## Finding the share of Hf replaced by Ti at which HfNiSn (half-Heusler) reaches a target Poisson's ratio

The question is at which share of Hf replaced by Ti the Poisson's ratio of HfNiSn (half-Heusler) reaches 0.2720, within 0.0010. This can be answered with calculations using PBEsol in VASP. Only the following settings can be run: 0, 25, 50, 75 and 100 %.

Starting at 25 %, the calculation gives 0.2560. This is too low. One run does not show which direction to move in, so the second run is at 75 %, giving 0.2678. Fitting a straight line to the last two runs gives roughly 93 %. Taking the nearest available setting, 100 %, the result is 0.2723. That counts as a match for the target, and the search is finished after three runs.